Screening crystals that contain sulfur for a specified maximum zone-centre phonon frequency without LO shift

Among 8 crystals that contain sulfur, one with a maximum zone-centre phonon frequency without LO shift of 362.83 cm⁻¹, within 4.00 cm⁻¹, was to be found. Candidates were calculated one at a time with MACE-MPA-0+D3(BJ) in MACE.

The following table lists the mean atomic mass of each candidate, as already known:

| candidate | mean atomic mass (u) |
|---|---|
| ZnHgSeS (P3m1) | 94 |
| Ba2SI2 (Ibam) | 112 |
| ZrPtS4 (P3m1) | 69 |
| Bi2Sb2Te5S (Pm) | 133 |
| Ga8Te2Se3S3 (P3m1) | 72 |
| InBi3S6 (R3m) | 93 |
| Zr3HfS8 (C2/c) | 59 |
| As2Te2S (R3m) | 87 |

Among crystals that contain sulfur, earlier results indicate that the maximum zone-centre phonon frequency without LO shift is mostly lower where the mean atomic mass is higher. This served as a guide in the search.

A value of 210.47 cm⁻¹ was obtained for Bi2Sb2Te5S, the first candidate.

To bring the result up, Zr3HfS8 was taken next, as its mean atomic mass of 59 u is lower. It gave 365.58 cm⁻¹.

This agrees with the target of 362.83 cm⁻¹ within the tolerance, and the search was concluded with this crystal. In total, two runs were made.